I want the biaxial strain in the (001) plane at which MgHg3Ge2Se8 (C2) has a band gap of 0.817 eV, to within 0.007 eV. To find it, I run r2SCAN calculations in VASP. The geometries come from a prior relaxation with PBE. Runs are only possible at -0.8, 0, +0.8 and +1.6 %.

Starting at −0.8 %, I get 0.846 eV. Starting from the extreme setting gave a value that is too high, so I move inward to 0 %. The result is 0.830 eV. From the last two points, a straight line gives roughly +0.65 %. The closest setting I can use is +0.8 %, and it gives 0.795 eV. The results for 0 % and +0.8 % lie on either side of the target of 0.817 eV, and there is no setting between them. Neither is within the tolerance. The closer one is 0 %, with 0.830 eV. By linear interpolation the target corresponds to about +0.30 %.